Calculations with GLLB-SC in GPAW 26.7.0 are used to identify, among 14 crystals that contain germanium, a crystal with an effective electron mass of 0.322 mₑ, within 0.020 mₑ. Candidates are taken one at a time. Structural relaxation preceded these calculations and was performed with PBEsol.

The candidates and their band gaps, taken from earlier calculations, are as follows.

| candidate | structure | band gap (eV) |
|---|---|---|
| GeSnO4 | Pmn2_1 | 2.9 |
| Ge3Sn3N8 | R-3m | 1.9 |
| HfSiGe4N8 | C2/m | 2.1 |
| Si3GeSn2 | Imm2 | 0.4 |
| GeSn2N4 | Pm | 1.7 |
| GeO2 | Ima2 | 6.7 |
| GeO2 | I-42d | 6.8 |
| ZnGeP2 | I-42d | 1.9 |
| CdGePbSe4 | I-4 | 2.3 |
| In2SiGeO7 | Cm | 4.9 |
| HfGe3O8 | Immm | 3.6 |
| GeSnSe2S2 | C2 | 2.9 |
| MgGa2GeN4 | I-4 | 3.5 |
| Si5GeN8 | F-43m | 5.7 |

Earlier results for crystals that contain germanium show that a larger band gap mostly goes with a larger effective electron mass. This tendency guided the choice of candidates.

1. Starting with GeO2 (I-42d), the calculated value is 0.554 mₑ.
2. The result lies above the target, so In2SiGeO7, whose band gap is smaller at 4.9 eV, is calculated next. It yields 0.358 mₑ.
3. To lower the result, a candidate with a smaller band gap is selected: MgGa2GeN4 (3.5 eV), giving 0.216 mₑ.
4. To raise the result, a candidate with a larger band gap is selected: HfGe3O8 (3.6 eV), giving 0.318 mₑ.

This crystal is therefore the one sought.